At which strain along [001] under uniaxial stress does TiTaC2 (P2/m) reach a volume per atom of 10.531 Å³, within 0.008 Å³? This is answered with PBEsol calculations in Quantum ESPRESSO. Only the settings -1.5, -0.75, 0, +0.75 and +1.5 % are available for calculation.

The first run, at 0 %, gives 10.447 Å³.

The last result was too low. The relevant physical fact is that stretching a crystal usually gives it more volume. Accordingly, +1.5 % was chosen next. This run gave 10.532 Å³. This result matches the target of 10.531 Å³ within the tolerance. The search ends here, after two runs.